Finding the pressure that gives W2S3O3 (Cmm2) a target density

At which pressure does the density of W2S3O3 (Cmm2) reach 5.085 g/cm³, within 0.040 g/cm³? This is answered here by calculations with rev-vdW-DF2 in VASP. For reference, the available settings are 0, 1, 2 and 4 GPa, and no others.

At 0 GPa, the first calculation yields 4.567 g/cm³. It is known that pressure raises the density. With the current value too low, the next setting to try is 2 GPa, which yields 5.207 g/cm³. The target lies between the results at 0 GPa and 2 GPa, so the next run is at 1 GPa, between the two. It gives 5.070 g/cm³. This lies within the tolerance, so the search ends after three runs.